I searched for the share of Cu replaced by Ru that gives Cu (fcc) a lattice parameter a of 3.606 Å, accepting a deviation of 0.010 Å. All runs used PET-OMat-S with UPET. No settings other than 0, 25, 75 and 100 % can be used for the runs.

At 25 %, the calculation gives 3.686 Å. That is too high, and a single run does not show which way to go, so the next run was at 75 %. It gave 3.779 Å. This took the value further from the target. A run on the other side, at 0 %, gave 3.612 Å. That is close enough to the target of 3.606 Å, and the search concludes after three runs.